Task: find the strain along [100] under uniaxial stress at which the transverse strain of TaCoIrRu (Pmmm) reaches 0.3 %, within 0.1 %. Each trial is an r2SCAN calculation in VASP. For this exercise, the available settings are limited to -1.6, -0.8, +0.8 and +1.6 %.

The search begins at -1.6 %, which gives 0.6 %. So far the result is too high, and it is known that a crystal that is stretched in one direction usually shrinks across it. The search therefore continues with -0.8 % and obtains 0.3 %. The target of 0.3 % is now met within the tolerance, and the search is complete.